# Lattice thermal conductivity at 300 K of SrMg2As2 (P-3m1) as a function of strain along [0001] under uniaxial stress

The question is this. At what strain along [0001] under uniaxial stress does the lattice thermal conductivity at 300 K of SrMg2As2 (P-3m1) reach 6.7 W/(m K), within 0.1 W/(m K)? We answer it with PBEsol calculations in VASP 6.6.1. The available settings are 0, +1.5, +3 and +4.5 %. No others can be run.

We start at 0 %. The result is 7.2 W/(m K). The first setting was the outermost one available. Its value was too high. So the remaining choices all lie on one side. We try +3 % next and obtain 6.0 W/(m K).

From the last two runs, a linear estimate gives roughly +1.2 %. The closest setting we can use is +1.5 %. There the value is 6.7 W/(m K). The result of 6.7 W/(m K) at +1.5 % is within tolerance. That took three runs in all.